# Target electron affinity in films with (001) faces: a candidate search

For 9 films with (001) faces, the aim is to find one with an electron affinity of 2.1 eV (tolerance 0.2 eV). The electron affinity was obtained one candidate at a time, using PBE+D3(BJ) in GPAW 26.7.0. The crystal structures had been relaxed beforehand with PBEsol, a different method from the one used here.

From earlier calculations, band gap is available for every candidate and is given in the table below.

| candidate | crystal structure | film | band gap (eV) |
|---|---|---|---|
| NaPF6(001) | Fm-3m | 3.9 Å | 7.1 |
| Na2CdSnS4(001) | I-42m | 16.4 Å | 0.6 |
| LiSbS2(001) | C2/c | 8.2 Å | 0.4 |
| SiO2(001) | P4_12_12 | 7.0 Å | 3.6 |
| GaInO3(001) | C2/m | 11.8 Å | 0.6 |
| GeO2(001) | rutile | 11.6 Å | 0.5 |
| SiGeO4(001) | P2_1/c | 9.4 Å | 2.5 |
| LiF(001) | rock salt | 10.0 Å | 6.8 |
| CaBr2(001) | Pnnm | 6.5 Å | 4.0 |

For films with (001) faces, earlier results show that a larger band gap mostly goes with a smaller electron affinity. This was used to guide the choice. SiGeO4(001) was calculated first and gives 4.5 eV. Too high a value is obtained, so the search moves to a larger band gap. LiF(001), at 6.8 eV, gives 0.8 eV. To bring the result up, CaBr2(001) was tried, having a smaller band gap of 4.0 eV. It gives 2.0 eV. This is therefore the crystal that was being looked for, with the target of 2.1 eV met within tolerance.